# Which of the crystals that contain hafnium has the wanted volume per atom

Problem: which of 17 crystals that contain hafnium has a volume per atom of 24.06 Å³, to within 0.80 Å³? We calculate the volume per atom with PBE in the unnamed code, one candidate at a time. The mean atomic mass is already known for every candidate and is listed below.

```
candidate,mean atomic mass (u)
HfTeSe5 (P-6m2),100.1
HfPd (CsCl type),142.5
Hf2TaN4 (Cmmm),84.9
Hf2WS2 (P-3m1),121.0
HfSn2Se6 (R-3),98.9
HfC3 (P6_3/mmc),53.6
HfN (CsCl type),96.2
Hf2F (P6/mmm),125.3
HfPt2 (fluorite),189.6
Hf2O3 (Pc),81.0
YHf3 (Cu3Au type),156.1
Hf4O7 (R3m),75.1
HfC (R-3m),95.3
HfB3 (Cu3Au type),52.7
HfNbF3 (R-3m),65.7
Mg3Hf (Cu3Au type),62.9
Sr3HfBi (Cm),130.1
```

For crystals that contain hafnium, earlier results suggest a simple rule: a higher mean atomic mass usually means a larger volume per atom. We let this rule steer the search.

Starting with Hf2WS2, we find a volume per atom of 23.05 Å³. The result is below target, so Hf2F, with a higher mean atomic mass of 125.3 u, is next. It gives 20.75 Å³. Against the expected trend, Hf2F takes us further from the target. The mean atomic mass alone does not decide the outcome, and we go on. With the value too low, the next choice is HfPd, which has a higher mean atomic mass of 142.5 u and gives 18.50 Å³. This is a step in the wrong direction: HfPd moved away from the target even though the mean atomic mass suggested otherwise. We carry on. As the value falls short of the target, the next candidate is chosen with a higher mean atomic mass. This is YHf3 (156.1 u), which yields 24.20 Å³. This is the crystal that meets the target of 24.06 Å³, so the search is complete.